The question is which biaxial strain in the (0001) plane gives Hf3Ti2Ga3 (P6_3/mcm) a volume per atom of 17.46 Å³, allowing a deviation of 0.04 Å³. I answer it with UPET, at the PET-OMAD-S level. For this question I am restricted to runs at -1.2, 0, +1.2 and +2.4 %.

Beginning with 0 %, I get 17.70 Å³. So far the result is too high. It is known that stretching a crystal usually gives it more volume. This points me to -1.2 %, and that run gives 17.44 Å³. This meets the target of 17.46 Å³ within the tolerance, so no further run is needed.